For NaCoF4 (Cmmm), we look for the thickness of a film with (010) faces that brings the mean nearest-neighbour distance to 1.9701 Å, allowing a tolerance of 0.0004 Å. Each run is a calculation with PET-OMat-S in UPET. It is worth stating the constraint explicitly: the only settings available for runs are 3.6, 7.1, 10.7 and 14.2 Å.

At 7.1 Å, the starting point, the result is 1.9751 Å. That is too high, and from one run we cannot tell which way to go. So we try 10.7 Å as well, which gives 1.9713 Å. That moved toward the target without reaching it. The next run is further on, at 14.2 Å, and gives 1.9704 Å. This result is within the tolerance, so the search is finished.